## Determination of the biaxial strain in the (110) plane required for a target band gap in BaS (rock salt)

The band gap of BaS (rock salt) was calculated with VASP at the G0W0@PBE level for several values of the biaxial strain in the (110) plane, until a value of 3.31 eV was reached within 0.01 eV. The atomic positions and cell parameters had been optimized with PBEsol before these calculations were performed. Runs can be performed only at the settings -2.4, -1.6, -0.8 and 0 %, and no intermediate values are accessible.

At 0 %, a value of 3.41 eV was obtained. The first run sat at the edge of the available settings and exceeded the target. The search therefore moved inward to -1.6 %, where the result was 3.31 eV. The target of 3.31 eV is thus met within the tolerance, and the search was concluded after two runs.